### Crystals of the WC type with a given volume per atom

Target: a volume per atom of 14.386 Å³ (within 0.600 Å³) among 14 crystals of the WC type. Candidates are calculated one at a time with revTPSS using VASP.

Each candidate with its known mean atomic mass:

| candidate | mean atomic mass (u) |
|---|---|
| ZnPb | 136.29 |
| HgPb | 203.89 |
| FePd | 81.13 |
| LiIr | 99.58 |
| ZrTe | 109.41 |
| CoPd | 82.68 |
| NbN | 53.46 |
| LiPb | 107.07 |
| LiPd | 56.68 |
| MgPb | 115.75 |
| MoP | 63.46 |
| CdPb | 159.81 |
| GaN | 41.87 |
| TaAs | 127.94 |

Earlier results for crystals of the WC type show that those with a higher mean atomic mass mostly have a larger volume per atom. This trend guides the choice of candidates, and it applies only to crystals of the WC type.

The search begins with TaAs, whose volume per atom comes out at 17.064 Å³. Above target, so a lower mean atomic mass is needed. ZrTe, at 109.41 u, gives 23.593 Å³. ZrTe does not follow the rule of thumb, and the mean atomic mass evidently is not all that matters. The search goes on. The next candidate, GaN, has a lower mean atomic mass of 41.87 u and gives 9.999 Å³. Linear estimate: a mean atomic mass of about 63.67 u. The nearest remaining candidate, MoP (63.46 u), gives 14.230 Å³. This crystal is the one that was looked for. No further candidates are checked.